Finding the biaxial strain in the (100) plane that gives LaYNb2O8 (P2) its wanted effective electron mass

Which biaxial strain in the (100) plane gives LaYNb2O8 (P2) an effective electron mass of 1.81 mₑ, within 0.01 mₑ, is the question here, and calculations with PBEsol in VASP settle it. Only the settings -0.75, 0, +0.75 and +1.5 % enter the calculations, so the answer must come from among them.

The first run, at 0 %, gives 1.76 mₑ.
The value lies below the target. One run alone does not reveal the direction, so we try +0.75 % next and obtain 1.81 mₑ.
With this result inside the tolerance, the search concludes.